Find, with r2SCAN in VASP, the pressure that gives SnPb3S4 (Cmmm) a density of 7.380 g/cm³ within 0.030 g/cm³. The search is restricted to the settings 0, 1.5, 3, 4.5 and 6 GPa.

The run at 0 GPa comes out at 6.890 g/cm³.
The value is too low. Since pressure raises the density, the next setting is 1.5 GPa, which gives 7.062 g/cm³.
A straight line through the last two runs reaches the target near 4.3 GPa. The nearest available setting, 4.5 GPa, gives 7.387 g/cm³.
This matches 7.380 g/cm³ within the tolerance. The search ends after three runs.